We look for the pressure at which BP (zinc blende) has a density of 3.077 g/cm³, within 0.020 g/cm³, using PBEsol calculations in Quantum ESPRESSO. Calculations are available only at the following settings: 0, 5, 10 and 20 GPa.

At 0 GPa, the result is 3.005 g/cm³. The value so far is too low. Since pressure raises the density, the next run moves to 5 GPa, which gives 3.090 g/cm³. The search is complete, since the result now meets the target of 3.077 g/cm³ within the tolerance. It used two runs.